A target maximum atomic spin moment among crystals of the NiAs type

Calculations with r2SCAN in VASP 6.6.1 are used to find which of 10 crystals of the NiAs type has a maximum atomic spin moment of 1.927 μB. Candidates are taken one by one, and a deviation of up to 0.080 μB is accepted.

For each candidate, the density of states near the Fermi level is already known from previous calculations. The table lists these values.

\begin{tabular}{lr}
\hline
candidate & DOS within 0.2 eV of the Fermi level (states/eV per atom) \\
\hline
CoCu & 0.518 \\
MnSb & 0.402 \\
CoNi & 0.985 \\
MnAs & 0.406 \\
CrTe & 0.379 \\
MnBi & 0.352 \\
MnP & 0.551 \\
CoAg & 0.480 \\
CrAs & 0.407 \\
FeGe & 0.341 \\
\hline
\end{tabular}

For crystals of the NiAs type, earlier results show that the maximum atomic spin moment is mostly smaller where the density of states near the Fermi level is higher. This helps in choosing which candidate to try.

The first candidate is MnBi. Its maximum atomic spin moment comes out as 4.067 μB. Since the value is too high, CoNi is chosen next for its higher density of states near the Fermi level, 0.985 states/eV per atom. It gives 1.880 μB. That settles it: this is the crystal that was looked for.